For Cr3FeSi4 (R3), the aim is to find the biaxial strain in the (0001) plane at which the volume per atom comes to 12.29 Å³, within 0.03 Å³, using PBE calculations in VASP 6.6.1. Within this work, runs are possible at 0, +1.2, +2.4 and +3.6 % and at no other settings.

First, 0 % is tried, giving 11.90 Å³. It is known that stretching a crystal usually gives it more volume. With the present value too low, the next run therefore uses +2.4 %, which yields 12.28 Å³. With this value inside the tolerance, the search is complete after two runs.